Task: among 11 crystals that contain tungsten, find one with a density of states near the Fermi level of 0.098 states/eV per atom (tolerance 0.020 states/eV per atom). Method: r2SCAN, in the unnamed plane-wave code, one candidate per run. The geometries used here come from a relaxation with PBEsol.

Known in advance, the mean atomic mass of every candidate:

| candidate | structure | mean atomic mass (u) |
|---|---|---|
| Co3W3Si2GeSn | Pm | 98 |
| Ti2WMoSi4 | Pmm2 | 61 |
| TaAg2W | Imm2 | 145 |
| ReW3 | P2/m | 184 |
| CoW2 | fluorite | 142 |
| WMoN2 | P-3m1 | 77 |
| Ta2W3CN4 | Amm2 | 98 |
| YbHfWO6 | P4mm | 70 |
| Ti2Ru3W | P4/mmm | 97 |
| NbAl6W2 | C222 | 69 |
| WGeO5 | Amm2 | 48 |

Trend for crystals that contain tungsten from earlier results: higher mean atomic mass, mostly higher density of states near the Fermi level. The candidates are chosen accordingly.

1. The first candidate is YbHfWO6. Its density of states near the Fermi level: 0.631 states/eV per atom.
2. Too high, so a crystal with a lower mean atomic mass is next: WGeO5, with mean atomic mass 48 u. It gives 0.107 states/eV per atom.

WGeO5 meets the target with 0.107 states/eV per atom, after two runs.